# Screening crystals of space group C2 for a chosen transverse speed of sound

This part of the report searches 9 crystals of space group C2 for one with a transverse speed of sound of 3.78 km/s, within 0.10 km/s, and the transverse speed of sound of each candidate is calculated in turn with PET-MAD-S 1.6 in UPET.

From earlier calculations, the mean nearest-neighbour distance is available for every candidate, as shown in the following table.

| candidate | mean nearest-neighbour distance (Å) |
|---|---|
| CuAg5As2S8 | 2.32 |
| Ga3InCd2S8 | 2.32 |
| Al4N3F3 | 1.86 |
| Si5Sn7 | 2.55 |
| SiGe3Sn2N8 | 1.84 |
| Al3In4As7 | 2.52 |
| HfTiN2 | 2.16 |
| ZrTi3Si4Ge4 | 2.57 |
| Si5Ge2C3 | 2.01 |

Earlier results for crystals of space group C2 show that those with a larger mean nearest-neighbour distance mostly have a lower transverse speed of sound, and this trend was used to guide the choice of candidates. The search begins with CuAg5As2S8, for which the calculation gives 1.65 km/s. Since the result is too low, I chose a crystal with a smaller mean nearest-neighbour distance next, namely Al4N3F3 (1.86 Å), and it gives 4.90 km/s. From a linear estimate based on the last two results, the target lies at a mean nearest-neighbour distance of about 2.02 Å. I therefore chose Si5Ge2C3, the nearest remaining candidate with 2.01 Å, which gives 5.26 km/s. This does not fit the rule of thumb, since the result for Si5Ge2C3 is further from the target, which means that more than the mean nearest-neighbour distance is involved, and the search continues. Since the result is too high, I chose a crystal with a larger mean nearest-neighbour distance next, namely HfTiN2 (2.16 Å), and it gives 3.73 km/s. Since this result lies within the tolerance, this crystal is the one being looked for, and the search was complete after four runs.